### Which of the crystals that contain gallium has the wanted Young's modulus

The question is which of 13 crystals that contain gallium reaches a Young's modulus of 125.7 GPa, to within 8.0 GPa. Each candidate is calculated separately with PBE, using the unnamed code. From earlier calculations, the volume per atom of every candidate is already known:

| candidate | structure | volume per atom (Å³) |
|---|---|---|
| GaInO3 | P6_3/mmc | 11.97 |
| Ga7Sb3As4 | R3 | 26.32 |
| ScGaInN3 | C2/m | 11.45 |
| ScAlGaBiO6 | R3 | 11.25 |
| LiGaAsCl | I2_12_12_1 | 23.61 |
| GaInSbAs | I2_12_12_1 | 29.72 |
| Sc3AlGaN5 | R3m | 10.53 |
| GaSb | zinc blende | 29.99 |
| Ga2O3 | R-3c | 10.06 |
| ScAlGa2In2N6 | Cm | 13.38 |
| Al2GaP3 | Imm2 | 20.89 |
| AlGa3O6 | R3 | 9.72 |
| GaIn3Sb2As2 | Fmm2 | 31.32 |

Among crystals that contain gallium, a larger volume per atom mostly goes with a lower Young's modulus, as earlier results show. We use this to choose among the candidates.

Candidate 1 is ScAlGa2In2N6, with a calculated Young's modulus of 173.8 GPa. This is too high, so the next candidate should have a larger volume per atom. We take Al2GaP3, whose volume per atom is 20.89 Å³. It gives 120.7 GPa. The result lies within the tolerance around the target, which makes this crystal the answer to the search.